For MoSiC2 (P3m1), the strain along [0001] under uniaxial stress is sought at which the volume per atom equals 11.520 Å³ to within 0.010 Å³. The runs are done with r2SCAN in the unnamed code. The available settings are limited to -1.5, 0, +1.5 and +3 %.

The run at 0 % comes first and gives 11.620 Å³.

It is known that stretching a crystal usually gives it more volume. The value so far being too high, -1.5 % was chosen next and gave 11.527 Å³. The target of 11.520 Å³ is met within the tolerance, and the search is complete.